### CoPtO2 (R-3m): setting the Fermi velocity by means of shear strain between [1-100] and [0001]

The shear strain between [1-100] and [0001] is varied until the Fermi velocity of CoPtO2 (R-3m) equals 6.26 ×10⁵ m/s to within 0.01 ×10⁵ m/s. Each run is a calculation with SOGGA11 in VASP 6.6.1. Runs can be carried out at 0, +1.12, +2.25 and +3.38 % only.

An initial calculation at 0 % yields 6.31 ×10⁵ m/s. With the first run placed at the limit of the range and its value above the target, the choice of direction is fixed. The workflow proceeds to +2.25 %, for which the result is 6.26 ×10⁵ m/s. The result matches the target within the tolerance, and the workflow stops after two runs.